Aim: find which of 11 crystals that contain germanium has a volume per atom of 17.63 Å³, within 0.60 Å³. The volume per atom is calculated with LDA in CP2K 2026.2, one candidate at a time. Known mean atomic mass of the candidates:

```
candidate   structure  mean atomic mass (u)
Si2Ge3Sn2C        R3m                 65.44
GeSnS4           P2/m                 53.26
Ge2As2Te4S        R3m                 93.06
SiGe3Sn4         P3m1                 90.10
Si4GeC3         P-4m2                 27.63
GeSn5C4          P3m1                 71.42
Ga2GeTe4        I-4m2                103.21
SiGe5Sn3C9       P31m                 47.53
CoGe        CsCl type                 65.78
Si2Ge3Sn3        Fmm2                 78.77
Si14GeSn        P-4m2                 36.53
```

Earlier data on crystals that contain germanium: mean atomic mass and volume per atom mostly rise together. So a higher mean atomic mass points to a larger volume per atom. This guides the selection.

The first candidate, CoGe, gives 11.61 Å³. This is too low. The next choice is SiGe3Sn4, whose mean atomic mass is higher, at 90.10 u. It gives 26.91 Å³. A straight line through the last two results puts the target at a mean atomic mass of about 75.35 u. Of the candidates left, Si2Ge3Sn3 comes nearest with 78.77 u, and it gives 25.10 Å³. Above the target. Next candidate: GeSn5C4, with a lower mean atomic mass of 71.42 u. Result: 17.65 Å³. It matches 17.63 Å³ within the tolerance. The search ends with this crystal.